The task is to find the biaxial strain in the (001) plane at which the minimum direct gap of Na4SeS (P4/mmm) reaches 2.163 eV, within 0.006 eV. PBEsol calculations in Quantum ESPRESSO provide the answer. The available runs cover -2, -1, 0, +1 and +2 % and no settings in between.

A first calculation at -1 % returns 2.188 eV.

That is too high, and one run does not show which way to go, so the second run uses -2 %. It gives 2.206 eV.

From the last two runs, a linear estimate gives about +0.4 %. The closest setting is 0 %, and it gives 2.167 eV.

This lies within the tolerance around the target of 2.163 eV, so the search stops after three runs.